The in-plane stress of In4BP5 (Cm) should reach 2.19 GPa, within 0.20 GPa. The biaxial strain in the (001) plane needed for this is found by PBE calculations in VASP. The available settings are limited to -2, -1, +1 and +2 %.

The run at -2 % comes first and gives -2.46 GPa. Because more stretching needs more tensile stress, a value that is too low points to the next setting, -1 %. It gives -1.20 GPa. By linear estimate from the last two runs, the target lies at about +1.7 %. The run at +2 %, the nearest setting available, gives 2.21 GPa. With the target of 2.19 GPa met within tolerance, no further run is needed. The search took three runs.